Calculations with PBEsol in VASP are used to find the share of Cd replaced by Hg at which the density of CdS (wurtzite) comes to 7.56 g/cm³, within 0.10 g/cm³. Calculations can be carried out only at the following settings: 0, 25, 50, 75 and 100 %.

A first run was made at 75 %, giving 6.90 g/cm³. As the value is too low and the direction could not yet be judged, a second run was carried out at 50 %. A value of 6.22 g/cm³ was obtained.

According to a straight line through the last two points, the target lies at about 99 %. A run at the nearest setting, 100 %, yielded 7.56 g/cm³. This agrees with the target of 7.56 g/cm³ within the tolerance. The search is therefore completed, after three runs.